## Exercise: choosing among crystals of space group P4/mmm by elastic constant C12

Exercise: which of 14 crystals of space group P4/mmm has an elastic constant C12 of 143 GPa, within 8 GPa? The elastic constant C12 is calculated with MACE-MPA-0 in MACE, one candidate at a time.

Start from volume per atom, known for each candidate from earlier calculations.

| candidate | volume per atom (Å³) |
|---|---|
| FeCoIr6 | 13.9 |
| V6Zn2SeC | 14.8 |
| TaNb2WC4 | 11.1 |
| TiGaCo2 | 12.4 |
| NaGdGa6 | 19.6 |
| BaCaGe2O6 | 11.7 |
| Mg2SnPBr3 | 26.2 |
| MnGe3TeSe3 | 23.0 |
| TaMoN2 | 10.7 |
| SrTi3O6 | 11.9 |
| HfRuPb2O6 | 13.7 |
| Ca2TiSnO6 | 12.6 |
| NbWSi4 | 14.0 |
| CaZrSO2 | 17.7 |

Earlier results for crystals of space group P4/mmm show volume per atom and elastic constant C12 mostly moving in opposite directions: a larger volume per atom, a lower elastic constant C12. The next candidate is chosen accordingly.

1. The search begins with Mg2SnPBr3, giving 20 GPa.
2. This is too low, so a crystal with a smaller volume per atom comes next: MnGe3TeSe3, with a volume per atom of 23.0 Å³. It gives 19 GPa.
3. The value for MnGe3TeSe3 is further off than before, against the rule of thumb. Volume per atom is not all that matters, and the search continues. To bring the value up, we choose a smaller volume per atom. CaZrSO2 has 17.7 Å³ and gives 70 GPa.
4. To bring the value up, we choose a smaller volume per atom. V6Zn2SeC has 14.8 Å³ and gives 12 GPa.
5. Against the rule of thumb, V6Zn2SeC lands further from the target. Clearly volume per atom alone does not decide, and we continue. Since the value is too low, TaMoN2 follows, its volume per atom being smaller at 10.7 Å³. It yields 454 GPa.
6. By a straight line through the last two points, the target needs a volume per atom near 13.6 Å³. HfRuPb2O6, with 13.7 Å³, is closest among the rest and yields 142 GPa.

The search ends here: this crystal is the one sought, after six runs.